## Search over pressure for a chosen mean nearest-neighbour distance in GaAl3N4 (Pm-3m)

At which pressure does the mean nearest-neighbour distance of GaAl3N4 (Pm-3m) come to 2.0377 Å, within 0.0020 Å? Calculations with PBEsol in Quantum ESPRESSO 7.5 are used to answer this. Calculations are available only at the following settings: 0, 4, 8 and 16 GPa.

The first setting tried is 0 GPa, and the value there is 2.0489 Å. It is known that pressure usually brings the atoms closer together. With the current value too high, the next run therefore uses 8 GPa and returns 2.0289 Å. On a straight line through the two latest runs, the target falls at about 4.5 GPa. At 4 GPa, the nearest setting, the value is 2.0385 Å. This meets the target: at 4 GPa the value is 2.0385 Å.